At what thickness of a film with (010) faces does the density of states near the Fermi level of LaAu (Cmcm) reach 1.02 states/eV per atom, within 0.01 states/eV per atom? We answer this with PBEsol calculations in VASP 6.6.1. The settings open to us are limited to 5.7, 11.4, 17 and 22.7 Å.

The run at 5.7 Å comes out at 1.14 states/eV per atom.

Starting from an extreme setting gave a value above the target. That leaves only the settings on one side, and 11.4 Å comes next, at 1.02 states/eV per atom. This is close enough to 1.02 states/eV per atom, and the search ends after two runs.